Which of the crystals of space group R-3m has the elastic constant C11 I want?

The question now is which of 11 crystals of space group R-3m has an elastic constant C11 of 231 GPa, to within 9 GPa. I calculate the elastic constant C11 with rigid-ion Morse in LAMMPS, one candidate at a time. Here is the volume per atom of each candidate, as found in earlier calculations.

```
candidate   volume per atom (Å³)
SrCaO2                    15.201
Zr4TiO10                  10.818
ZrTiO4                    10.522
Mg3Zn2O5                   9.334
TiSiO4                    19.997
Mg3ZnSi2O8                 9.603
CuScO2                    12.723
Mg2Sc3AlO8                11.412
SrZn3O4                   10.687
Mg3ZnSn2O8                11.508
Mg3ZnGe2O8                10.286
```

I rely on a pattern seen earlier for crystals of space group R-3m: those with a larger volume per atom mostly show a lower elastic constant C11. Starting with TiSiO4, I get 160 GPa. The value falls short, so I look for a smaller volume per atom and pick CuScO2, at 12.723 Å³. Its result is 226 GPa. The result lies within the tolerance of the target, which makes this the crystal I wanted.